Identifying, among crystals that contain mercury, a crystal with the required transverse speed of sound

Which of 11 crystals that contain mercury attains a transverse speed of sound of 1.393 km/s, within a tolerance of 0.030 km/s? Candidates are calculated in turn, at the PET-MAD-S 1.6 level in UPET 0.3.1.

The volume per atom of every candidate is already known from previous calculations. The values are as follows.

\begin{tabular}{lrr}
\hline
candidate & structure & volume per atom (Å³) \\
\hline
ZnHg2S3 & Imm2 & 23.7 \\
Cd3HgTe2S2 & P3m1 & 30.2 \\
Hg4SeS3 & P3m1 & 27.0 \\
CsHg4As3 & P4/mmm & 28.9 \\
Ga2InHg3C3 & P-62m & 17.8 \\
Cd2HgSeS2 & Cm & 26.8 \\
AlHgW2O8 & C2/c & 11.6 \\
MgZnCdHgTe4 & Aem2 & 33.1 \\
HgSiSbAs & I2\_12\_12\_1 & 27.2 \\
Zn2HgS3 & P3m1 & 21.6 \\
MgHg7Se2S6 & P3m1 & 26.6 \\
\hline
\end{tabular}

In earlier results for crystals that contain mercury, the volumes per atom and transverse speeds of sound have mostly moved in opposite directions, a larger volume per atom usually meaning a lower transverse speed of sound. The selection follows this pattern.

For Ga2InHg3C3, the first crystal calculated, the transverse speed of sound is 1.934 km/s.

The value lies above the target, and MgHg7Se2S6, whose volume per atom of 26.6 Å³ is larger, is tried next. The result is 1.401 km/s.

This is the crystal that was sought, and the search ends after two runs.